## Selection of a crystal with a target minimum optical phonon frequency from crystals that contain gallium

This section describes a search among 8 crystals that contain gallium for a minimum optical phonon frequency of 28.18 cm⁻¹, with a tolerance of 2.00 cm⁻¹. Calculations are performed with SevenNet-0+D3(BJ) in SevenNet 0.13.0, one candidate at a time. The mean nearest-neighbour distance of each candidate, known from earlier calculations, is listed below.

```
candidate           mean nearest-neighbour distance (Å)
Y2GaInO6 (P-6m2)                                  2.075
Mg2GaAgSe4 (I-42m)                                2.486
GaIn6As6P (Imm2)                                  2.587
Ga2TeSe (R3m)                                     2.497
GaIn3Se3S (P3m1)                                  2.583
GaSbAs2 (R3m)                                     2.531
LuGa2InO6 (P-3m1)                                 2.001
AlGa4N5 (R3m)                                     1.934
```

Candidates are selected using a trend found in earlier results for crystals that contain gallium: those with a larger mean nearest-neighbour distance mostly have a lower minimum optical phonon frequency. The calculation of Y2GaInO6 is carried out first and gives 64.83 cm⁻¹. The last result exceeds the target. A candidate with a larger mean nearest-neighbour distance is therefore calculated: Ga2TeSe (2.497 Å), which yields 36.55 cm⁻¹. This result is above the target, so a crystal with a larger mean nearest-neighbour distance is taken next: GaIn6As6P, whose mean nearest-neighbour distance is 2.587 Å. It gives 29.15 cm⁻¹. The target is thereby met within the tolerance, and this crystal is taken as the one looked for.